The aim is to identify the pressure for which TiCu2PbO4 (I-4m2) exhibits a lattice parameter c of 11.12 Å within 0.06 Å. The calculations employ PBE as implemented in VASP. Runs could be performed exclusively at 0, 5, 10 and 20 GPa, and no intermediate settings were considered.

At 0 GPa, the first result is 12.35 Å. The current value is too high. As pressure usually shortens the lattice parameters, the appropriate next setting is 10 GPa, for which the calculation returned 11.63 Å.

A linear estimate based on the last two runs places the target near 17.1 GPa. The closest available setting is 20 GPa, which yields 11.09 Å. This falls within the tolerance, and the search is accordingly concluded.